### Exercise: finding a target isotopically pure lattice thermal conductivity at 300 K among crystals that contain aluminium

Using VASP with r2SCAN, we calculate the isotopically pure lattice thermal conductivity at 300 K of 9 crystals that contain aluminium, one at a time, looking for a value of 53.92 W/(m K) within 5.00 W/(m K). The following table gives the Debye temperature for each candidate, as found in earlier calculations.

| candidate | elastic Debye temperature (K) |
|---|---|
| GaAlSb2 (R3m) | 278.8 |
| GaAlN2 (P-4m2) | 745.5 |
| InAlSb2 (R3m) | 243.0 |
| GaAlAs2 (R3m) | 372.5 |
| GaAlAs2 (P-4m2) | 374.9 |
| AlN (NiAs type) | 1149.2 |
| AlP (wurtzite) | 561.8 |
| GaAlP2 (R3m) | 499.8 |
| AlN (R3m) | 968.5 |

Earlier results for crystals that contain aluminium show that those with a higher Debye temperature mostly have a higher isotopically pure lattice thermal conductivity at 300 K, and we use this to guide the choice.

The first candidate is AlP, whose isotopically pure lattice thermal conductivity at 300 K comes out at 96.98 W/(m K).

To bring the value down, we pick a crystal with a lower Debye temperature: GaAlAs2 (R3m), at 372.5 K. This gives 43.77 W/(m K).

The last two results, joined by a straight line, point to a Debye temperature near 408.6 K. We therefore try GaAlAs2 (P-4m2) (374.9 K), the nearest remaining candidate, and obtain 45.03 W/(m K).

Too low. A higher Debye temperature should help, so GaAlP2 is next, with a Debye temperature of 499.8 K. It gives 56.16 W/(m K).

That is within the tolerance, so the search ends here after four runs.